The question here is at which strain along [001] under uniaxial stress the uniaxial stress of HfTiO4 (Pc) reaches -3.477 GPa, within 0.500 GPa. We answer it with PBEsol calculations in VASP. Keep in mind that calculations can be run only at -1.5, -0.75, +0.75 and +1.5 %, so the answer has to be one of these settings.

The first run, at -0.75 %, gives -2.434 GPa. The result so far is too high, and more stretching needs more tensile stress. On that basis the search continues with -1.5 %, which returns -4.839 GPa. This search finds no suitable setting. The results for -1.5 % and -0.75 % lie on opposite sides of -3.477 GPa, and neither is within the tolerance. The nearer is -0.75 %, at -2.434 GPa. If the result changes linearly between them, the target corresponds to about -1.08 %.